# Setting the volume per atom of NiCu2Ru (Cm) by biaxial strain in the (100) plane

At what biaxial strain in the (100) plane does the volume per atom of NiCu2Ru (Cm) reach 12.452 Å³, within 0.030 Å³? Calculations with PBE in the unnamed code answer this. Only -2, -1, 0, +1 and +2 % are open to calculation.

We start at 0 % and get 12.286 Å³. The value so far is too low. Since stretching a crystal usually gives it more volume, the next setting is +2 %. It gives 12.592 Å³. Assuming a straight line through the last two runs, the target falls at about +1.1 %. The nearest setting, +1 %, gives 12.440 Å³. That is within the tolerance, so no further run is needed. Total: three runs.